Which of 12 crystals of space group Fm-3m that contain lead reaches a volume per atom of 20.45 Å³, within 0.80 Å³? To answer this, the volume per atom is computed with PET-OMat-S in UPET 0.3.1 for one candidate at a time.

The mean atomic mass of every candidate is already known and is listed in the table below.

```
candidate   mean atomic mass (u)
TaRuPb2O6                     79
ZrFePb2O6                     66
SnPb3                        185
NiWPb2O6                      75
TiMoPb2O6                     65
ZnWPb2O6                      76
Rb2CuPbBr6                    92
ZnPb3                        172
Ba2ZrPbO6                     67
SrRu2PbO6                     59
Al2SnPbO6                     48
TlPb3                        206
```

The choice is guided by earlier results for crystals of space group Fm-3m that contain lead, where the volume per atom is mostly larger when the mean atomic mass is higher.

1. The search starts with TiMoPb2O6, and the calculation gives 13.04 Å³.
2. Since the result lies below the target, a crystal with a higher mean atomic mass is taken next: Rb2CuPbBr6, at 92 u, which gives 33.97 Å³.
3. Drawing a straight line through the two most recent results places the target near a mean atomic mass of 75 u. The nearest remaining crystal is NiWPb2O6, at 75 u, which yields 13.05 Å³.
4. A straight line through the last two results puts the target at a mean atomic mass of about 81 u. Of the remaining candidates, TaRuPb2O6 comes closest with 79 u, and it gives 13.10 Å³.

The search ends here without a match. Taken together, the results so far and the rule that guided the search place the wanted crystal at a mean atomic mass between 79 u and 92 u, yet none of the untried candidates falls in that range. The closest result came from TaRuPb2O6, at 13.10 Å³.